Crystals that contain titanium: locating a crystal with a prescribed mean nearest-neighbour distance

Among 9 crystals that contain titanium, the aim was to find one with a mean nearest-neighbour distance of 1.92 Å within 0.03 Å. The mean nearest-neighbour distance was calculated for one candidate at a time with PBE in VASP. The table below lists the mean atomic mass, known in advance for each candidate.

```
candidate	structure	mean atomic mass (u)
TiMoSi2Ge2	F222	58
NaLi2TiCuSe4	P-42m	52
Ti3Al8	C2/m	33
SrTiO3	P4/mbm	37
TiAl2PbO6	P-3m1	41
Li8TiO6	R-3	13
Ti3VC2N2	R-3m	31
TiCu2Ir	F-43m	92
La2ScTiO6	P4/mmm	47
```

Earlier results for crystals that contain titanium had shown a tendency for those with a higher mean atomic mass to have a larger mean nearest-neighbour distance as well, and the search made use of this.

The search began with TiCu2Ir, which gave 2.62 Å. The result was too high, so a crystal with a lower mean atomic mass was chosen next: TiAl2PbO6, with a mean atomic mass of 41 u. It gave 1.93 Å. With this result, the crystal that was looked for had been found.